The task in this exercise is to find the strain along [110] under uniaxial stress that brings the minimum direct gap of ZrO2 (P4_2/nmc) to 4.094 eV, to within 0.010 eV, using PBE as implemented in GPAW. Calculations are available only at the following settings: 0, +1, +2 and +3 %.

We begin at +2 % and obtain 4.024 eV. So far the value is below the target. A second point at +1 % gives 4.100 eV. This is within the tolerance, so the search ends.